Using PBE+U in SIESTA, the band gap of 9 crystals that contain sulfur is calculated one candidate at a time until one lies within 0.100 eV of 3.235 eV.

The following table gives each candidate with its volume per atom, taken from earlier calculations.

\begin{tabular}{lr}
\hline
candidate & volume per atom (Å³) \\
\hline
Li2H2SO (Pm) & 11.4 \\
NbVS5 (Pmn2\_1) & 29.1 \\
TiGe2S2O4 (P1) & 18.2 \\
ZrTi3S2O6 (C2/m) & 13.4 \\
Na2H2SO (Pm) & 15.0 \\
WSO6 (P4mm) & 12.9 \\
ZrGe2S2O4 (P1) & 18.1 \\
ZrTi3S6O2 (Amm2) & 18.5 \\
Mg2CrSO8 (Amm2) & 12.2 \\
\hline
\end{tabular}

Among crystals that contain sulfur, a larger volume per atom has mostly gone with a smaller band gap in earlier results, and the search uses this as a guide. Starting with WSO6, the result is 1.004 eV. Below the target, the search moves to a smaller volume per atom and takes Li2H2SO (11.4 Å³). This gives 3.170 eV. With a result inside the tolerance, this is the crystal sought, found after two runs.